For MgZn2O3 (Cm), the share of Zn replaced by Cd is varied until the formation energy equals -1.77 eV/atom within 0.01 eV/atom. Each run is a PBEsol calculation in VASP 6.6.1. The set of permitted settings is 0, 25, 50, 75 and 100 %. Runs outside this set are not possible.

Starting at 50 %, the calculation gives -1.73 eV/atom. This is above the target. One run does not show which direction to go, so a second run is made at 0 %. It gives -1.90 eV/atom. Since the target falls between the values at 0 % and 50 %, 25 % is chosen next. Result: -1.80 eV/atom. The results for the adjacent settings 25 % and 50 % enclose -1.77 eV/atom, yet each lies outside the tolerance. The closest result belongs to 25 % and amounts to -1.80 eV/atom. Joining the two results by a straight line gives an estimate of about 36 % for the target.